Adjusting the share of Se replaced by S to bring CdSe (zinc blende) to a target effective hole mass

At what share of Se replaced by S does the effective hole mass of CdSe (zinc blende) reach 0.34 mₑ, within 0.01 mₑ? To be settled by r2SCAN calculations in VASP 6.6.1. Calculations are limited to the settings 0, 25, 50, 75 and 100 %.

Run 1, at 50 %, gives 0.30 mₑ. Since the value is too low and one run cannot show the trend, a run at 25 % follows. It gives 0.26 mₑ.

From a linear estimate the target lies at about 75 %. The run at 75 %, as near as is available, gives 0.32 mₑ. The last two runs, joined by a straight line, meet the target at roughly 92 %. Using 100 %, the nearest available, gives 0.35 mₑ. This is close enough to 0.34 mₑ, so the search ends here, after four runs.